**Adjustment of the thickness of a hydrogen-capped film with (10-10) faces to reach a chosen ionisation energy for SiC (wurtzite)**

The aim here is to find the thickness of a hydrogen-capped film with (10-10) faces at which SiC (wurtzite) has an ionisation energy of 5.003 eV, within 0.006 eV, using RPBE calculations in GPAW 26.7.0. The crystal structures were relaxed beforehand with PBEsol. Calculations can be carried out only at 5.3, 8, 10.7 and 13.3 Å, so any answer is restricted to these settings.

The first run, at 13.3 Å, gives 4.887 eV. With the first run at the limit of the range giving too low a value, the remaining settings all lie on one side of it. Of these, 10.7 Å is taken next. The result is 4.900 eV. Since the value has moved towards the target but not reached it, 8 Å is tried next, with a result of 4.929 eV. Still short of the target, although the direction was correct. A run further on, at 5.3 Å, returns 5.003 eV. With this value inside the tolerance, the workflow finishes.